## The Debye temperature of LaPb3 (Cu3Au type) as a function of pressure

At which pressure does the Debye temperature of LaPb3 (Cu3Au type) come to 159.9 K, within 2.0 K? I answered this with PBEsol calculations in VASP. Runs can be done at 0, 2, 4 and 8 GPa and at no other setting.

I started at 4 GPa, which gave 182.1 K. The value is too high, and one run alone does not show the direction. A second run at 2 GPa gave 172.2 K. Drawing a straight line through the last two results, I expected the target near -0.5 GPa. The closest setting I could use was 0 GPa, which gave 160.9 K. Since this lies within the tolerance, no further runs were needed. The search took three runs in total.